The task is to find the strain along [010] under uniaxial stress at which ScTaO4 (Cmc2_1) has a minimum direct gap of 3.952 eV. A result within 0.020 eV counts. We use r2SCAN in GPAW. The answer must come from the settings we can actually run. Those are -1.5, 0, +1.5 and +3 %, and only those.

First try: 0 %. This gives 4.116 eV.
That is too high. One run does not tell us which way to go. So we make a second run, at -1.5 %. It gives 4.271 eV.
A linear estimate gives about +1.6 %. We pick +1.5 %, the closest available setting. The run gives 3.952 eV.
That meets the tolerance. No further runs are needed.